**Search over strain along [001] under uniaxial stress for a chosen volume per atom of SnF2 (P4_12_12)**

PBEsol calculations in VASP 6.6.1 are used to find the strain along [001] under uniaxial stress at which SnF2 (P4_12_12) has a volume per atom of 17.519 Å³, to within 0.020 Å³. Only the settings 0, +1.5, +3 and +4.5 % are open for runs.

First run at 0 %: 17.382 Å³. The value so far is too low. Since stretching a crystal usually gives it more volume, the next setting is +3 %, which gives 17.662 Å³. A straight line through the last two runs reaches the target at about +1.5 %. Nearest available setting: +1.5 %, giving 17.519 Å³. That lies close enough to the target of 17.519 Å³, and the search stops here after three runs.